We look for the biaxial strain in the (10-10) plane that brings the mean nearest-neighbour distance of Li4NCl (R-3m) to 2.044 Å within 0.001 Å, using PET-OMat-S+D3(BJ) in UPET 0.3.1. Only -1.5, 0, +1.5 and +3 % are available as settings for the runs.

The first run, at 0 %, gives 2.041 Å. The current result is too low. We use the fact that stretching a crystal usually moves its atoms apart and choose +3 % as the next setting. This run gives 2.049 Å. Through the last two results, a straight line hits the target near +1.1 %. At +1.5 %, the nearest setting we can use, we get 2.044 Å. That is close enough to the target 2.044 Å, and the search ends. It takes three runs in total.